Calculations with PBE in the unnamed plane-wave code are used to find, among 10 crystals that contain niobium, one whose Debye temperature is 230 K within 20 K. Candidates are taken one at a time.

For each candidate, the volume per atom is already known from previous calculations and is tabulated below.

| candidate | structure | volume per atom (Å³) |
|---|---|---|
| Nb3CN2 | C2/m | 10.995 |
| CaNbO3 | cubic perovskite | 13.007 |
| TaNbN2 | P4/mmm | 10.784 |
| TiNb | CsCl type | 17.434 |
| NbCu3Se3S | R3m | 22.845 |
| NbO2 | rutile | 11.982 |
| NbPb2 | P6_222 | 23.698 |
| SrNbO3 | cubic perovskite | 13.406 |
| TaNbN2 | Pc | 10.940 |
| NbCr2WN2 | P4/nmm | 10.990 |

For crystals that contain niobium, previous results indicate that the volume per atom and the Debye temperature tend to move in opposite directions, a larger volume per atom mostly accompanying a lower Debye temperature. The next candidate is chosen with this in mind.

The first calculation, for NbO2, yields 604 K. The value is too high. A crystal with a larger volume per atom is taken next, NbCu3Se3S (22.845 Å³), and gives 250 K. Being within the tolerance, this crystal satisfies the search, and no further candidates are examined.